Setting the pressure to reach a chosen minimum direct gap in Ta2O5 (I4/mmm)

At which pressure does the minimum direct gap of Ta2O5 (I4/mmm) come to 1.74 eV? We accept results within 0.02 eV. The calculations use PBE in SIESTA 5.4.2. The runs are limited to 0, 2.5, 5 and 10 GPa.

The first run is at 0 GPa. It gives 1.55 eV. The search started at one end of the range, and the result was too low. That leaves only the settings on one side. I chose 2.5 GPa for the next run. The result was 1.61 eV. The last two runs give a linear estimate of about 7.9 GPa. The nearest available setting is 10 GPa. It gives 1.78 eV. One of the runs at 2.5 GPa and 10 GPa is too high and one is too low. So we choose 5 GPa, between them. The result is 1.66 eV. Between 5 GPa and 10 GPa there is no other setting. The target of 1.74 eV lies between their results, but neither is within the tolerance. The closest is 10 GPa, with 1.78 eV. A linear estimate gives about 8.3 GPa.